Search for a target refractive index among crystals of three elements

The search covers 13 crystals of three elements, with the goal of a refractive index of 1.548 to within 0.030. Candidates are calculated one by one with r2SCAN as implemented in the unnamed plane-wave code. From earlier calculations, the band gap is known for every candidate. The values are shown below.

| candidate | structure | band gap (eV) |
|---|---|---|
| MgCdS2 | Cm | 2.60 |
| Ba4ClF7 | Pm | 6.72 |
| LiNbO3 | P4mm | 2.44 |
| AcClO | P4/nmm | 4.84 |
| Li4HN | I4_1/a | 2.47 |
| NaNbO3 | R3m | 2.85 |
| Na3NbO8 | I-42m | 3.25 |
| CsZnF3 | cubic perovskite | 4.62 |
| MgNb2O6 | C2/m | 4.39 |
| LaTa3O9 | Pnma | 3.30 |
| InAlN2 | P-4m2 | 1.54 |
| Zn2SeS | Pmn2_1 | 2.15 |
| LiInSe2 | I-42d | 2.12 |

Earlier results for crystals of three elements indicate that the band gap and the refractive index mostly move in opposite directions. Candidates with a larger band gap are therefore expected to have a lower refractive index.

For the first candidate, InAlN2, the calculated refractive index is 2.381. The value exceeds the target. The next choice is AcClO, which has a larger band gap of 4.84 eV, and the calculation gives 1.942. This is too high, so the next candidate should have a larger band gap: Ba4ClF7, with 6.72 eV. It gives 1.564. That result is within the tolerance, so this is the crystal that was sought.